## Crystals that contain sulfur screened by minimum direct gap

This experiment searches 10 crystals that contain sulfur for a minimum direct gap of 0.4 eV, with a tolerance of 0.1 eV. The minimum direct gap of each candidate is obtained separately with WC in FLEUR. No relaxation was performed at this stage. The structures had already been relaxed with PBEsol. The mean atomic mass of each candidate is already known and is listed below.

```
candidate,structure,mean atomic mass (u)
FeS2,Pnnm,40
CaMgSO,R3m,28
Cd4TeSe2S,Pmm2,96
BaSr2S3,P-3m1,68
RbLiS,P4/nmm,41
MgZn2SeS2,P3m1,50
Pb2TeS,R-3m,144
SrHfS3,P3m1,72
CuAsS2,P3m1,51
MgZnHgS3,P3m1,64
```

Among crystals that contain sulfur, earlier calculations indicate that a higher mean atomic mass usually goes with a smaller minimum direct gap, and the search is guided accordingly. The calculation of MgZnHgS3, as first candidate, yields 0.8 eV. Too high. Moving to a higher mean atomic mass, the search takes SrHfS3, whose mean atomic mass is 72 u, and obtains 1.6 eV. The outcome for SrHfS3 runs counter to the expected tendency. Clearly more than the mean atomic mass matters here. The search is continued. Since the value lies above the target, Cd4TeSe2S is chosen for its higher mean atomic mass of 96 u. Its result is 0.4 eV. The crystal sought has thus been found, and the search is complete.